Finding the pressure that gives SrTe (rock salt) the wanted bulk modulus

The aim was to find the pressure at which SrTe (rock salt) has a bulk modulus of 40.4 GPa, to within 0.4 GPa, using PBEsol calculations in Quantum ESPRESSO. The available runs are restricted to 0, 0.5, 1 and 2 GPa, and intermediate settings were not computed.

Starting at 0 GPa, we obtain 36.1 GPa.

With the first run at an extreme setting giving too low a value, there was only one way to go, and 1 GPa was run next, giving 40.2 GPa. The result falls within the tolerance, so no further runs are needed. In total the search took two runs.